# On the biaxial strain in the (0001) plane required for a given volume per atom of ZrTa2C3 (P-3m1)

For ZrTa2C3 (P-3m1), the biaxial strain in the (0001) plane is sought at which the volume per atom comes to 12.14 Å³, within 0.03 Å³. Each run is a calculation with PET-OMat-S in UPET 0.3.1. The set of settings at which calculations were possible is limited to 0, +1.2, +2.4 and +3.6 %.

The first calculation, at 0 %, gives 11.78 Å³. The value obtained so far is too low. Since stretching a crystal usually gives it more volume, the next run uses +1.2 %, which gives 11.96 Å³. The last two results, joined by a straight line, indicate a setting of about +2.4 %. The next run uses the closest available value, +2.4 %, and gives 12.15 Å³. The target is thus reached within the tolerance, and the search ends here.

The following table gathers the runs described in this section, listed in the order in which they were performed.

| strain (%) | volume per atom (Å³) |
|---|---|
| 0 | 11.78 |
| 1.2 | 11.96 |
| 2.4 | 12.15 |